The target is a volume per atom of 16.21 Å³ for ZrZnIr4 (F-43m), with a tolerance of 0.02 Å³. The setting varied is the pressure. Each run uses MACE-MPA-0 in MACE 0.3.16. Calculations are available only at 0, 1.5, 3, 4.5 and 6 GPa.

Run 1 is at 0 GPa and gives 16.42 Å³. A result that is too high calls for a change of setting. The change is chosen because pressure lowers the volume per atom. 3 GPa is taken next. It yields 16.21 Å³. The target of 16.21 Å³ is reached within the tolerance. The search ends after two runs.